How the strain along [0001] under uniaxial stress sets the mean nearest-neighbour distance of Zn2SeS (R3m)

This section asks which strain along [0001] under uniaxial stress gives Zn2SeS (R3m) a mean nearest-neighbour distance of 2.3940 Å, within 0.0009 Å. Each run is a Stillinger-Weber calculation in LAMMPS. The calculations are limited to a fixed set of settings, namely -1.2, 0, +1.2 and +2.4 %.

At 0 %, the starting point, the result is 2.3827 Å. So far the value is too low. Since stretching a crystal usually moves its atoms apart, the next run moves to the side that this points to, with +2.4 %, and gives 2.3944 Å. This is close enough to the target of 2.3940 Å, within the tolerance, and the search ends after two runs. An interpolation between the runs places the exact value of 2.3940 Å at roughly +2.32 %.